Finding the biaxial strain in the (0001) plane that gives ZnCdTeSe (P3m1) a wanted in-plane stress

For ZnCdTeSe (P3m1), the in-plane stress is to be brought to -0.7 GPa, within 0.1 GPa, by choosing the biaxial strain in the (0001) plane. Calculations with PET-OMat-S in UPET at different settings settle the question. Here the available settings are -1, -0.5, +0.5 and +1 %, and results exist for no others.

At +0.5 %, the first run gives a value of 0.4 GPa. The result up to now is too high. It is known that more stretching needs more tensile stress, so the setting should be changed in that sense, and we therefore try -1 %, obtaining -0.7 GPa. This is within the tolerance, so the search ends here after two runs.